Target maximum zone-centre phonon frequency without LO shift for HfSe2 (CdI2 type) and the biaxial strain in the (0001) plane that yields it

The maximum zone-centre phonon frequency without LO shift of HfSe2 (CdI2 type) depends on the biaxial strain in the (0001) plane. Which biaxial strain in the (0001) plane gives 233 cm⁻¹, within 1 cm⁻¹? LDA calculations in SIESTA 5.4.2 are used to find out. Runs are available only at -3, -2, -1 and 0 %.

The search starts at 0 %. The result is 222 cm⁻¹.

First run: extreme setting, value too low. Remaining settings lie on one side. Run at -1 % gives 227 cm⁻¹.

By a straight line through the last two results, the target lies near -2.2 %. So the next run is at -2 %. It gives 230 cm⁻¹.

A linear estimate from the last two runs puts the target at about -3.0 %. The next run is at -3 %, the nearest setting. Result: 233 cm⁻¹.

That is close enough to 233 cm⁻¹. Search done after four runs.